# Which of the crystals of three elements reaches a given mean nearest-neighbour distance

The runs below search 8 crystals of three elements for one whose mean nearest-neighbour distance is 2.433 Å, allowing 0.040 Å either way. Each run covers one candidate and uses optB88-vdW in SIESTA.

Each candidate's mean atomic mass was available from the start and is listed below.

```json
[
  {"candidate": "HfTaC2", "structure": "P-6m2", "mean atomic mass (u)": 96},
  {"candidate": "CdSnTe2", "structure": "P-6m2", "mean atomic mass (u)": 122},
  {"candidate": "Ga4As3P", "structure": "Amm2", "mean atomic mass (u)": 67},
  {"candidate": "ZnGeN2", "structure": "P-6m2", "mean atomic mass (u)": 42},
  {"candidate": "La2AuPt", "structure": "Amm2", "mean atomic mass (u)": 167},
  {"candidate": "CuSiP2", "structure": "I-42d", "mean atomic mass (u)": 38},
  {"candidate": "NbRuSb", "structure": "half-Heusler", "mean atomic mass (u)": 105},
  {"candidate": "ZrSiO4", "structure": "P-3m1", "mean atomic mass (u)": 31}
]
```

Earlier results for crystals of three elements show that those with a higher mean atomic mass mostly have a larger mean nearest-neighbour distance. This guides the choice of candidates.

The first candidate is CuSiP2, and its mean nearest-neighbour distance comes out as 2.293 Å.

To bring the result up, the search picks a crystal with a higher mean atomic mass: Ga4As3P (67 u). It gives 2.457 Å.

It matches the target of 2.433 Å, so the search ends here.